The strain along [010] under uniaxial stress required for a given transverse strain of Cd3HgTe4 (Pm)

The aim is to establish the strain along [010] under uniaxial stress for which the transverse strain of Cd3HgTe4 (Pm) lies within 0.10 % of -0.59 %. To this end, runs at several settings were made with SevenNet-0 in SevenNet. Calculations can be performed only at the following settings: -3, -1.5, +1.5 and +3 %.

The search begins at -1.5 %, where the value obtained is 0.54 %.

The value obtained so far is too high. Since a crystal that is stretched in one direction usually shrinks across it, the next run is made at +1.5 %, which gives -0.55 %.

This result agrees with the target of -0.59 % within the tolerance, and the search ends after two runs.